For In2Ge2O7 (Fd-3m), we look for the biaxial strain in the (001) plane that gives a band gap of 2.237 eV within 0.030 eV, using r2SCAN calculations in VASP 6.6.1. The setup permits runs at -2, -1, 0, +1 and +2 %. No intermediate or further settings enter the calculation.

We start at 0 % and obtain 2.020 eV. We are below the target and do not yet know the direction, so we probe -1 %. The result is 2.133 eV. A straight line through the two latest runs points to about -1.9 %. The closest available setting, -2 %, returns 2.221 eV. This lies within the tolerance, and the search ends after three runs.